The goal is to find, among 9 films that contain oxygen, a crystal whose minimum direct gap is 3.17 eV to within 0.07 eV. The minimum direct gap was computed with r2SCAN in the unnamed code, candidate by candidate.

Earlier calculations give the following mean nearest-neighbour distance for the candidates:

| candidate | crystal structure | film | mean nearest-neighbour distance (Å) |
|---|---|---|---|
| BeO(110) | P4_2/mnm | 11.4 Å | 1.5835 |
| MgAlInO4(11-20) | R3m | 6.6 Å | 1.9012 |
| Zr5Ti5S2O18(100) | – | 10 Å, S at the surface | 1.9592 |
| CsRbO2(100) | Imm2 | 4.2 Å | 2.0991 |
| MgCd2O3(11-20) | P3m1 | 8.7 Å | 2.0332 |
| Sr2Ca2Bi2O(100) | Imm2 | 4.8 Å | 2.6953 |
| MgHfIn2O6(11-20) | P-3m1 | 5.2 Å | 2.0481 |
| Na2HfZnO4(010) | C2/m | 6.3 Å | 2.0622 |
| NbGaO4(010) | P2/c | 11.1 Å | 1.8873 |

Looking at earlier results for films that contain oxygen, those with a larger mean nearest-neighbour distance tend to have a smaller minimum direct gap. I used that to pick candidates. I started with CsRbO2(100), which gives 1.46 eV. The value falls short, so the search moves to a smaller mean nearest-neighbour distance. NbGaO4(010), with 1.8873 Å, comes out at 3.17 eV. This one meets the target of 3.17 eV, so the search ends here after two runs.